# Setting the minimum direct gap of NaHf2BiO6 (P4/mmm) by variation of pressure

Target for this series: a minimum direct gap of 2.86 eV for NaHf2BiO6 (P4/mmm), within 0.01 eV, by adjusting the pressure. Calculations are done with TPSS in VASP. All calculations start from geometries relaxed with r2SCAN. Only the settings 0, 5, 10 and 20 GPa were available for the calculations.

The initial run at 0 GPa returned 2.77 eV. Because the first run was made at the extreme setting and its result was too low, the search can proceed in one direction only. The run at 5 GPa followed and gave 2.82 eV.

According to a linear estimate based on the last two runs, the target lies at about 9.0 GPa. The nearest possible setting is 10 GPa, and it gave 2.86 eV. This result falls within the accepted tolerance around the target of 2.86 eV. No further setting was tested.